## Which of the crystals of space group P-43m reaches the wanted band gap

Among 13 crystals of space group P-43m, the one with a band gap of 3.76 eV, within 0.20 eV, was sought by calculating one candidate after another with HSE06 in VASP 6.6.1.

Earlier calculations give the volume per atom of every candidate, and these values are collected in the following table.

| candidate | volume per atom (Å³) |
|---|---|
| ScGa3N4 | 12.129 |
| Ca4H7F | 13.373 |
| ZnCu3S4 | 18.082 |
| Hg3PbTe4 | 38.564 |
| Nb4Co4SiGe3 | 14.765 |
| ScB3N4 | 7.744 |
| Mg4Se3S | 25.304 |
| Ga4BiAs3 | 24.826 |
| GaB3N4 | 7.090 |
| Zn3PbTe4 | 33.389 |
| MgHg3Te4 | 34.971 |
| Ga3InP4 | 21.593 |
| CaHF | 13.569 |

The choice of candidates was guided by a trend seen earlier for crystals of space group P-43m: where the volume per atom is larger, the band gap is mostly smaller.

Hg3PbTe4 is taken first, and its band gap comes to 0.42 eV.

The value is too low, which points to a crystal with a smaller volume per atom, and ZnCu3S4, whose volume per atom is 18.082 Å³, yields 0.00 eV.

That ZnCu3S4 moves the result away from the target shows that the volume per atom is not the only factor at work, and the search carries on. Being too low, the result leads to ScB3N4, a candidate with a smaller volume per atom of 7.744 Å³. Its calculation gives 4.24 eV.

Being too high, the result leads to ScGa3N4, a candidate with a larger volume per atom of 12.129 Å³. Its calculation gives 3.69 eV.

This crystal meets the target within the tolerance and ends the search.